**The pressure at which In2CdGeO6 (P-6m2) reaches the wanted lattice parameter a**

We looked for the pressure that brings the lattice parameter a of In2CdGeO6 (P-6m2) to 3.4644 Å, with a tolerance of 0.0020 Å, using PBEsol in Quantum ESPRESSO. Only the settings 0, 2.5, 5, 7.5 and 10 GPa were possible for the runs.

The run at 5 GPa comes out at 3.4580 Å. Our current value is too low. From physics we expect that pressure usually shortens the lattice parameters. Following that, we chose 2.5 GPa, and it gave 3.4684 Å. In the end no setting worked. The settings 2.5 GPa and 5 GPa are neighbours, and 3.4644 Å falls between their results, yet both miss the tolerance. The nearest is 2.5 GPa, giving 3.4684 Å, and a linear interpolation puts the target at roughly 3.5 GPa.